Volume per atom of MgSe (rock salt) as a function of strain along [111] under uniaxial stress

Calculations with r2SCAN in VASP locate the strain along [111] under uniaxial stress that brings the volume per atom of MgSe (rock salt) to 20.27 Å³, within 0.02 Å³. Results are available solely for -3, -2, -1 and 0 %.

The search starts at -2 %, with 20.16 Å³. The result is too low, and because stretching a crystal usually gives it more volume, the correction points toward -1 %. The run there gives 20.27 Å³. The target of 20.27 Å³ is thus met within the tolerance.